The question here is which biaxial strain in the (0001) plane brings the minimum direct gap of GaInO3 (R-3) to 1.88 eV, within 0.01 eV. We answer it with PBEsol calculations in ABINIT. Runs are possible at -2.4, -1.2, 0, +1.2 and +2.4 %, and at no other settings.

At 0 %, the first calculation comes out at 1.83 eV. That lies below the target. To see which way to go, a second run is made at -1.2 %, and it gives 1.88 eV. With this result inside the tolerance, the search is complete after two runs.